One candidate at a time, calculations with PET-OMAD-S in UPET 0.3.1 determine the mean nearest-neighbour distance until one of 13 crystals of space group Cmcm gives 2.1368 Å within 0.0400 Å. The table below gives the known mean atomic mass for all candidates.

```
candidate  mean atomic mass (u)
NaY2CuS4                   49.1
LaPt                      167.0
BaAgO2                     69.3
TiTa2                     136.6
Zr3N2O3                    43.7
Sc3Co2Si3                  42.1
Ti3N2O3                    27.5
CsCu2Br3                   83.3
RbAuO2                     78.6
HfPb2                     197.6
Hf3N2O3                    76.4
HfSi2                      78.2
ScVO4                      26.6
```

Earlier results for crystals of space group Cmcm show that those with a higher mean atomic mass mostly have a larger mean nearest-neighbour distance. This guides the choice of candidates.

Sc3Co2Si3 comes first and gives 2.4450 Å. The value is too high, so ScVO4, with a lower mean atomic mass of 26.6 u, comes next and gives 1.7658 Å. A straight line through the last two results puts the target at a mean atomic mass of about 35.1 u. Among the remaining candidates, Ti3N2O3 comes nearest (27.5 u) and gives 1.9531 Å. After three runs, the search stops with no crystal found. The results and the guiding rule give the wanted crystal a mean atomic mass between 27.5 u and 42.1 u, yet none of the untried candidates lies there. Ti3N2O3 comes closest, with 1.9531 Å.